The question is which of 14 crystals of space group Amm2 reaches a density of states near the Fermi level of 1.35 states/eV per atom, to within 0.04 states/eV per atom. Each candidate is calculated separately with PBE, using Quantum ESPRESSO. Before choosing, we collect what is already known. Earlier calculations provide the mean nearest-neighbour distance for each candidate:

| candidate | mean nearest-neighbour distance (Å) |
|---|---|
| BaSrCu2O4 | 2.0675 |
| Nb2Co3Mo3 | 2.5792 |
| La2CdSn | 3.1735 |
| NiPdGe | 2.4188 |
| Hf3CoRu2As3 | 2.5442 |
| Ta2Nb3C5 | 2.2702 |
| CoRu5Mo2 | 2.6550 |
| Ti2TaNi3Ge3 | 2.4749 |
| NiPtGe | 2.4103 |
| In3B5C | 1.9565 |
| Nb3Mo2CN4 | 2.2109 |
| YCoC2 | 1.8335 |
| NbW2Mo3 | 2.7374 |
| Au2PbSbP | 2.5240 |

To decide which candidate to try, we use what is known about crystals of space group Amm2. Earlier results show that those with a larger mean nearest-neighbour distance mostly have a higher density of states near the Fermi level.

We start with Ta2Nb3C5, which gives 0.83 states/eV per atom. Too low. Following the rule of thumb, we pick NbW2Mo3, with a larger mean nearest-neighbour distance of 2.7374 Å. The result is 0.48 states/eV per atom. Against the expected tendency, NbW2Mo3 moved the result away from the target. The mean nearest-neighbour distance alone does not determine the outcome. The search goes on. To raise the result, we choose a larger mean nearest-neighbour distance. The candidate La2CdSn (3.1735 Å) gives 1.33 states/eV per atom. The result lies within the tolerance around the target, which makes this crystal the answer to the search.